To find the biaxial strain in the (0001) plane at which WMoS4 (P-6m2) had a band gap of 0.703 eV, within 0.040 eV, a series of mBJ calculations was run in VASP 6.6.1. The crystal structures had been relaxed with PBE+D3(BJ) before these calculations were made. The calculations were restricted to the settings -2, -1, 0, +1 and +2 %, and no other values were accessible.

At 0 %, the first run gave 1.022 eV.

The value was too high. Since one run alone did not show which way to go, a second run followed at +2 %, giving 0.631 eV.

With the target between the results at 0 % and +2 %, the next run was placed at +1 % and gave 0.815 eV.

No setting met the tolerance. The neighbouring settings +1 % and +2 % bracketed the target of 0.703 eV, and the nearer result came from +2 %, at 0.631 eV. Linear interpolation between them placed the target at about +1.6 %.